The band gap of 10 crystals of space group I-42d is calculated one candidate at a time, with PW91 in GPAW 26.7.0, until one comes within 0.100 eV of 1.979 eV.

The following table gives the known mean atomic mass of every candidate.

| candidate | mean atomic mass (u) |
|---|---|
| MgSnN2 | 42.76 |
| SiO2 | 20.03 |
| InCuTe2 | 108.39 |
| InCuSe2 | 84.08 |
| CuBS2 | 34.62 |
| MgSiN2 | 20.10 |
| AlCuS2 | 38.66 |
| GaCuS2 | 49.35 |
| CuInS2 | 60.62 |
| MgZnO2 | 30.42 |

Previous results for crystals of space group I-42d show mean atomic mass and band gap varying in opposite directions in most cases, those with a higher mean atomic mass having a smaller band gap. This was used to direct the search.

1. The search begins with MgSiN2, which gives 3.504 eV.
2. To lower the result, a candidate with a higher mean atomic mass is selected: MgSnN2 (42.76 u), giving 1.015 eV.
3. From the last two results, a linear estimate gives a mean atomic mass of roughly 33.98 u. The nearest remaining candidate, CuBS2, has 34.62 u and gives 1.763 eV.
4. The straight line through the two latest results indicates a mean atomic mass of about 32.27 u. Among those left, MgZnO2, at 30.42 u, is nearest. It yields 1.996 eV.

This crystal is therefore the one sought.